On the pressure needed for a given minimum direct gap in CSO (R3m)

At which pressure does the minimum direct gap of CSO (R3m) reach 6.0 eV, within 0.1 eV? Calculations with HSE06+D3 in VASP 6.6.1 answer this. Runs could be performed at 0, 0.5, 1 and 2 GPa and at no other settings.

Starting at 1 GPa, the value obtained is 6.2 eV. Too high as it stands, the result leaves the direction open, so the next run is placed at 2 GPa. It gives 6.0 eV. That result is within the tolerance, and no further runs were needed.